### Searching films with (11-20) faces for a target surface energy

17 films with (11-20) faces are candidates. Target surface energy: 1.9 J/m², within 0.1 J/m². Each is calculated in turn with PET-OMat-S+D3(BJ) in UPET 0.3.1.

Earlier calculations give the mean nearest-neighbour distance of each candidate:

```
candidate          crystal structure   film  mean nearest-neighbour distance (Å)
Ca2IN(11-20)                    R-3m  3.8 Å                                 2.48
RbGdS2(11-20)                   R-3m  6.1 Å                                 2.82
Y2Ni2SiTe(11-20)                 R3m  6.4 Å                                 2.51
Al2GaAsP2(11-20)                P3m1  7.8 Å                                 2.35
AlBPN(11-20)                    P3m1  7.9 Å                                 1.71
Al2GaSbAs2(11-20)               P3m1  4.1 Å                                 2.46
AlGaO3(11-20)                    R-3  7.4 Å                                 1.85
AlGa2In2P5(11-20)                R3m  4.0 Å                                 2.37
AgBiS2(11-20)                   R-3m  6.2 Å                                 2.46
Ga4InSbAs4(11-20)                R3m  6.2 Å                                 2.50
NaCoO2(11-20)                   R-3m  7.2 Å                                 1.99
In2SbP(11-20)                   P3m1  6.7 Å                                 2.62
GaAlN2(11-20)                   P3m1  6.3 Å                                 1.85
Gd2O3(11-20)                   P-3m1  7.4 Å                                 2.21
GaInSbAs(11-20)                  R3m  8.6 Å                                 2.56
Rb2PdC2(11-20)                 P-3m1  5.3 Å                                 2.09
GaInAs2(11-20)                   R3m  4.2 Å                                 2.48
```

Earlier results for films with (11-20) faces show that those with a larger mean nearest-neighbour distance mostly have a lower surface energy. This guides the choice.

Run 1 is RbGdS2(11-20), with surface energy at 0.8 J/m².

The value lies below the target, and a candidate with a smaller mean nearest-neighbour distance is taken: Gd2O3(11-20) (2.21 Å), which gives 1.6 J/m².

Linear estimate from the last two results: mean nearest-neighbour distance about 1.98 Å. Closest remaining is NaCoO2(11-20), at 1.99 Å, giving 1.6 J/m².

The result is too low, so AlGaO3(11-20) follows, its mean nearest-neighbour distance smaller at 1.85 Å. Result 1.9 J/m².

It is within tolerance, so this is the crystal sought.